Adjustment of strain along [1-100] under uniaxial stress to reach a specified transverse strain for CrMo3N4 (P-3m1)

The strain along [1-100] under uniaxial stress at which the transverse strain of CrMo3N4 (P-3m1) reaches 0.171 %, within 0.040 %, is determined from PBEsol calculations performed with the unnamed plane-wave code. Calculations were restricted to -1.6, -0.8, +0.8 and +1.6 %.

The search is started at +0.8 %, where −0.188 % is obtained.

Because a crystal that is stretched in one direction usually shrinks across it and the current value was too low, −1.6 % was chosen for the next run, giving 0.389 %.

From a straight line through the two most recent results, the target is expected at about −0.69 %. At −0.8 %, the nearest available setting, 0.197 % is obtained.

The tolerance is therefore satisfied, and the search was completed after three runs.